Task: find the biaxial strain in the (0001) plane that brings the mean nearest-neighbour distance of InCuSe2 (R-3m) to 2.747 Å. The result may deviate by 0.003 Å. We compute with MACE-MPA-0 in MACE. The search is limited to the settings -1.5, 0, +1.5 and +3 %.

The search begins at 0 %. This gives 2.711 Å.
The value so far is too low. We know that stretching a crystal usually moves its atoms apart. The next setting is therefore +3 %. It gives 2.748 Å.
This is close enough. The search is complete after two runs.